We determine the pressure at which ScInN2 (R-3m) has a mean nearest-neighbour distance of 2.236 Å. The tolerance is 0.002 Å. Calculations use PBEsol as implemented in VASP 6.6.1. Calculations are available only at 0, 4, 8 and 12 GPa.

We begin with 0 GPa, which gives 2.264 Å.

The result to date is too high. The next step follows from the fact that pressure usually brings the atoms closer together. Setting 4 GPa gives 2.249 Å.

Fitting a straight line to the last two points gives roughly 7.5 GPa. The nearest setting we can use is 8 GPa. It returns 2.236 Å.

This is within the tolerance, so no further run is needed.